## Finding the biaxial strain in the (010) plane that gives TaSn3Se8 (P2/m) a chosen volume per atom

This record follows a search for the biaxial strain in the (010) plane that brings the volume per atom of TaSn3Se8 (P2/m) to 25.50 Å³, within 0.04 Å³. All runs used PBE+D3(BJ) in VASP. Calculations are available only at the following settings: -1, -0.5, 0, +0.5 and +1 %.

The search begins with a run at 0 %. The result is 25.05 Å³. Given that the value is too low and that stretching a crystal usually gives it more volume, the appropriate next setting is +0.5 %. It yields 25.26 Å³. The last two runs, joined by a straight line, point to about +1.07 %. The nearest available setting is +1 %. It gives 25.48 Å³. With this result the target of 25.50 Å³ is met, and the search ends.